# Picking one of the crystals that contain gallium to match a band gap

Target: band gap equal to 1.369 eV within 0.100 eV, among 10 crystals that contain gallium. Method r2SCAN, code unnamed, one candidate per run. The formation energy of each candidate is known from earlier calculations:

| candidate | structure | formation energy (eV/atom) |
|---|---|---|
| Al2GaCd3Sb3Te3 | Cm | -0.3850 |
| AlGaO3 | Cc | -2.5991 |
| Ti2AlGa | Pmmm | -0.4959 |
| GaMoO4 | Cmmm | -2.0433 |
| Zn3GaInO6 | R3m | -1.7885 |
| GaCd4Ni5 | P4/m | -0.0373 |
| Ga4In3Sb7 | R3m | -0.2089 |
| Sc5GaN6 | P-6m2 | -1.7587 |
| Ga6As5P | Cm | -0.4641 |
| Na4AlGaNi2F14 | C2/m | -2.9716 |

For crystals that contain gallium, previous results show a trend: higher formation energy, mostly smaller band gap. The choice of candidates follows it.

Na4AlGaNi2F14 first: 3.254 eV. Above target, so the next candidate has a higher formation energy: Sc5GaN6 at -1.7587 eV/atom. It gives 1.379 eV. This crystal meets the target within the tolerance. Total: two runs.